The aim was to find the pressure at which the lattice parameter b of NiPdPt2Si4 (Pm) reached 3.4775 Å, within 0.0050 Å. This was determined by calculations with r2SCAN in VASP. Only the settings 0, 2, 4 and 8 GPa were open to calculation.

The first run, at 0 GPa, gave 3.5154 Å. The result up to this point was too high. Because pressure usually shortens the lattice parameters, the setting was changed to 2 GPa. This gave 3.5013 Å. The straight line through the two most recent results crossed the target near 5.4 GPa. At 4 GPa, the nearest available setting, the result was 3.4881 Å. The last step had gone the right way but not far enough, so the next run was made further on, at 8 GPa. It gave 3.4631 Å. The search ended without a matching setting. Between 4 GPa and 8 GPa, which were adjacent, the results bracketed 3.4775 Å without either lying within the tolerance. The nearest value, 3.4881 Å, belonged to 4 GPa. A straight line through both results crossed 3.4775 Å near 5.7 GPa.